### Steering ScVAs2 (R-3m) towards a target volume per atom through the biaxial strain in the (0001) plane

At what biaxial strain in the (0001) plane does the volume per atom of ScVAs2 (R-3m) reach 18.430 Å³, to within 0.030 Å³? Calculations with PET-OMat-S in UPET 0.3.1 answer the question. Any answer has to come from a short list, since runs are available at -1.6, -0.8, 0, +0.8 and +1.6 % and nowhere in between.

Starting at 0 %, we obtain 18.174 Å³. Because stretching a crystal usually gives it more volume, a value that is too low points towards +1.6 %. Running that setting yields 18.444 Å³. That lies within the tolerance, and no further runs are needed.